# Searching among crystals of space group P-6m2 for a target volume per atom

The question in this part is which of 13 crystals of space group P-6m2 has a volume per atom of 19.55 Å³, within 0.70 Å³, where the volume per atom is calculated for one candidate at a time with SevenNet-l3i5 in SevenNet.

The mean atomic mass of every candidate is already known and is listed in the table below.

| candidate | mean atomic mass (u) |
|---|---|
| Co2AuSn | 108 |
| Sc2AlBiO6 | 42 |
| LuYIr6BC3 | 122 |
| In2SbAs | 107 |
| Zn2AgAuPd2 | 108 |
| Al3Co2Cu3 | 49 |
| WMo2C3 | 69 |
| ZrAlWC | 79 |
| YCuSO | 50 |
| Fe2AsBr | 67 |
| AlPb3 | 162 |
| Sr2Cd5Pt5 | 143 |
| VMoN2 | 44 |

Previous results for crystals of space group P-6m2 reveal a tendency for a higher mean atomic mass to accompany a larger volume per atom, and the candidates were chosen with this in mind. The first candidate is Al3Co2Cu3, whose volume per atom comes out as 13.09 Å³. Since the result is too low, I chose a crystal with a higher mean atomic mass next, namely In2SbAs (107 u), and it gives 26.90 Å³. A linear estimate from the last two results places the target near a mean atomic mass of 76 u. Among the candidates left, ZrAlWC is closest at 79 u, and its result is 15.08 Å³. After three runs, the search ends without a match. Judging from the results so far and the rule that guided the search, the crystal we are looking for should have a mean atomic mass between 79 u and 107 u, yet none of the candidates still untried falls in that range. The closest result came from ZrAlWC, with 15.08 Å³.